## Which pressure gives CoSn (P6/mmm) the basal-plane product of resistivity and mean free path we want

At what pressure does the basal-plane product of resistivity and mean free path of CoSn (P6/mmm) come to 58.6 ×10⁻¹⁶ Ω m², to within 0.5 ×10⁻¹⁶ Ω m²? I looked for it with PBEsol, run in the unnamed code. I can only run it at 0, 5, 10 and 20 GPa.

At 5 GPa, the first result is 62.0 ×10⁻¹⁶ Ω m². That is too high. One run doesn't show which way to go, so I made a second one at 20 GPa. It gives 55.1 ×10⁻¹⁶ Ω m². Drawing a straight line through the last two points puts the target near 12.4 GPa. The nearest setting I can use is 10 GPa. It gives 58.3 ×10⁻¹⁶ Ω m². At 10 GPa I get 58.3 ×10⁻¹⁶ Ω m², which is within tolerance. That ends the search after three runs.